To find a crystal among 10 gallium-doped crystals whose maximum gap near the Fermi level equals 4.14 eV within 0.20 eV, we calculated the maximum gap near the Fermi level candidate by candidate using PBEsol in the unnamed code.

The table below lists the distance to the site's neighbours of each candidate, as known from earlier calculations.

| candidate | crystal structure | defect | mean distance to neighbours (Å) |
|---|---|---|---|
| AlInP2 | P3m1 | Ga-doped, cell of 36 atoms | 2.40 |
| TiSi2O6 | C2 | Ga-doped, cell of 36 atoms | 1.82 |
| Mg2Zn2Hg3Te7 | Cm | Ga-doped, cell of 28 atoms | 2.73 |
| CdTe | wurtzite | Ga-doped, cell of 36 atoms | 2.74 |
| Ge2SnO6 | C2/c | Ga-doped, cell of 36 atoms | 2.00 |
| Mg2HfSiO6 | R3 | Ga-doped, cell of 40 atoms | 2.02 |
| ZnGeO3 | Pnma | Ga-doped, cell of 40 atoms | 1.98 |
| SrSiO3 | C2/c | Ga-doped, cell of 30 atoms | 1.84 |
| Sn3N4 | P31c | Ga-doped, cell of 28 atoms | 1.93 |
| BaSc2Se4O12 | P-1 | Ga-doped, cell of 38 atoms | 1.77 |

For gallium-doped crystals, a larger distance to the site's neighbours has mostly been found alongside a smaller maximum gap near the Fermi level in earlier results, which informed the order in which candidates were examined.

For the first candidate, Ga-doped AlInP2, we obtain a maximum gap near the Fermi level of 1.26 eV. The value falls short of the target, and we therefore selected Ga-doped TiSi2O6, whose distance to the site's neighbours of 1.82 Å is smaller. Its calculation gives 4.18 eV. The crystal thus meets the target of 4.14 eV within the tolerance and is the one the search was aimed at.